The aim here is to find the biaxial strain in the (0001) plane at which NiSb (NiAs type) has a volume per atom of 16.805 Å³, within 0.030 Å³, using PBEsol calculations in SIESTA 5.4.2. The permitted settings are fixed at -1, 0, +1 and +2 %, and no other values can be requested.

At 0 %, the initial run yields 16.994 Å³. At this point the result is too high. It is known that stretching a crystal usually gives it more volume, so the search moves to -1 %, obtaining 16.819 Å³. The result is close enough to 16.805 Å³, and the search stops here after two runs.